## Selection among crystals that contain gallium by maximum zone-centre phonon frequency without LO shift

This section describes a search among 15 crystals that contain gallium for one whose maximum zone-centre phonon frequency without LO shift equals 370 cm⁻¹, within 20 cm⁻¹. Each candidate is calculated individually with PET-MAD-S 1.6 in UPET 0.3.1.

The following table gives the volume per atom of each candidate, taken from previous calculations.

| candidate | structure | volume per atom (Å³) |
|---|---|---|
| NbGa3 | I4/mmm | 15.66 |
| Ga2AsP | C2 | 21.49 |
| GaIr | CsCl type | 13.82 |
| Ga4SbAs2P | P3m1 | 23.60 |
| Al2GaIn2Sb5 | R3m | 31.53 |
| Lu4AlGaIn4N10 | Pm | 12.02 |
| GaIn4BN6 | Cm | 12.64 |
| AlGa4As3N2 | R3m | 17.64 |
| Ga5InAs2N4 | P3m1 | 15.54 |
| GaIn7As4P4 | Pmm2 | 26.30 |
| AlGa3In2P6 | Cm | 22.05 |
| Sc2AlGaN4 | Pmm2 | 11.81 |
| AlGa2As2P | Imm2 | 22.00 |
| GaB4Sb2N3 | R3m | 12.11 |
| Ga5In3P8 | P3m1 | 22.27 |

Earlier results for crystals that contain gallium show that those with a larger volume per atom mostly have a lower maximum zone-centre phonon frequency without LO shift. This relation is used to guide the choice of candidates.

GaB4Sb2N3 is taken as the first candidate. The calculated maximum zone-centre phonon frequency without LO shift is 1140 cm⁻¹. Since the result exceeds the target, the next candidate should have a larger volume per atom. Al2GaIn2Sb5, at 31.53 Å³, is selected and yields 317 cm⁻¹. Being below the target, this result points to a crystal with a smaller volume per atom. GaIn7As4P4, whose volume per atom is 26.30 Å³, gives 321 cm⁻¹. This is too low, so a crystal with a smaller volume per atom is chosen next: Ga4SbAs2P, with a volume per atom of 23.60 Å³. It gives 351 cm⁻¹. This crystal meets the criterion, and no further candidates need to be examined.